We search for the biaxial strain in the (11-20) plane at which the mean nearest-neighbour distance of ZnHgS2 (R3m) reaches 2.368 Å within 0.001 Å, computing each run with PBEsol in VASP 6.6.1. We restrict the calculations to the settings -2.4, -1.6, -0.8 and 0 %, since the setup admits no others.

We begin with a run at 0 %. It gives 2.376 Å. The current value is too high. Since stretching a crystal usually moves its atoms apart, the search moves to −0.8 %, which gives 2.368 Å. That meets the tolerance, so no further run is needed.